### Screening crystals of four elements for a specified transverse speed of sound

Find, among 14 crystals of four elements, one with a transverse speed of sound of 2.879 km/s within 0.070 km/s. Each candidate is calculated in turn with MACE-MPA-0 in MACE 0.3.16.

Each candidate's mean atomic mass is available from the start:

\begin{tabular}{lr}
\hline
candidate & mean atomic mass (u) \\
\hline
NiAgPt2Si4 (Pm) & 84 \\
SiGePbN4 (Pm) & 52 \\
TaNbCo8Mo2 (P3m1) & 78 \\
BiSb3Te4Se2 (Cm) & 124 \\
Li4Ta3NbO12 (R3) & 43 \\
Al2Cd3SnO8 (Cm) & 46 \\
TaNbAl2O8 (Cm) & 38 \\
Al3SbAsP (P3m1) & 51 \\
MgAlInO4 (Imma) & 33 \\
AlB2AsP2 (P3m1) & 31 \\
Y2HfSiO7 (Cm) & 45 \\
Hf2TiWN4 (P2/m) & 81 \\
SrRu2PbO6 (Amm2) & 59 \\
GaIn2Sb2P (I-4m2) & 96 \\
\hline
\end{tabular}

Earlier results for crystals of four elements show mean atomic mass and transverse speed of sound mostly moving in opposite directions: a higher mean atomic mass, a lower transverse speed of sound. The next candidate is chosen accordingly.

Candidate 1 is MgAlInO4, which gives 4.001 km/s. The result is above the target, so we move to a higher mean atomic mass and take TaNbCo8Mo2, at 78 u. Result: 2.880 km/s. TaNbCo8Mo2 gives 2.880 km/s, close enough to 2.879 km/s. Two runs were needed.